Using VASP with rev-vdW-DF2, runs at several values of the thickness of a hydrogen-capped film with (110) faces are made until the minimum direct gap of GeSn (zinc blende) is within 0.07 eV of 0.47 eV. All calculations start from structures that had already been relaxed with PBE. Runs are available only at the following settings: 4.4, 6.6, 8.8 and 11 Å.

The search starts at 6.6 Å, which gives 0.89 eV. That is too high. One run does not show which way to go, so a second run follows at 4.4 Å. It gives 1.59 eV. That moved away from the target. The next run therefore goes to the other side, to 11 Å, and gives 0.24 eV. The target lies between the results at 6.6 Å and 11 Å, so the next run is at 8.8 Å, between the two. It gives 0.49 eV. This is close enough to 0.47 eV, so no further runs are needed.